## Control of the volume per atom of LaCu2 (P6/mmm) by pressure

The question was at which pressure the volume per atom of LaCu2 (P6/mmm) comes to 19.71 Å³, within 0.04 Å³. We answered it with WC calculations in GPAW. Only the settings 0, 1, 2 and 3 GPa can be computed.

At 3 GPa, the first calculation gave 19.24 Å³.

So far the result is too low. It is known that pressure lowers the volume per atom. The search therefore moves to 1 GPa. There the value is 19.73 Å³.

This meets the tolerance. In total, the search required two runs.